## Screening crystals that contain selenium for a target band gap

Which of these 12 crystals that contain selenium has a band gap of 2.391 eV, within 0.100 eV? We calculate the band gap one candidate at a time, using PBEsol in Elk 10.4.9. Structures were not relaxed in these runs. They had been relaxed earlier with PBE.

The mean atomic mass of each candidate is already known:

```
candidate             mean atomic mass (u)
Y2SeO2 (P-3m1)                          58
Cu2Se (antifluorite)                    69
GeSe (R3m)                              76
PbSe (rock salt)                       143
Mg2SeS (P3m1)                           40
Zn2GaCuSe4 (I-42m)                      72
Bi2SeO2 (I4/mmm)                       106
Ni3Se2 (R32)                            67
Mg3Se2S (P3m1)                          44
Hg3Te2Se (P3m1)                        156
ScTaPb2Se6 (Fm-3m)                     111
HgCdSe2 (P-4m2)                        118
```

Guide for the choice: among crystals that contain selenium, a higher mean atomic mass has mostly come with a smaller band gap in earlier results.

1. GeSe is calculated first and gives 0.443 eV.
2. Too low, so we look for a lower mean atomic mass. Mg2SeS has 40 u. It gives 2.623 eV.
3. Linear estimate from the last two results: mean atomic mass near 44 u. Closest remaining candidate: Mg3Se2S, at 44 u. Result: 2.452 eV.

This crystal fits the target 2.391 eV. The search ends here, after three runs.